At what biaxial strain in the (100) plane is the band gap of Y2ScInN4 (C2/m) equal to 0.982 eV, within 0.005 eV? We settle this with PBE calculations in VASP. Keep in mind that the runs are limited to -1, 0, +1 and +2 %.

We start at 0 % and get 0.962 eV. That is too low, and one run cannot tell us which way to go, so we try +2 % next. It gives 0.885 eV. The last step went the wrong way, and a run at -1 %, on the other side, gives 0.979 eV. That meets the target, so we stop after three runs.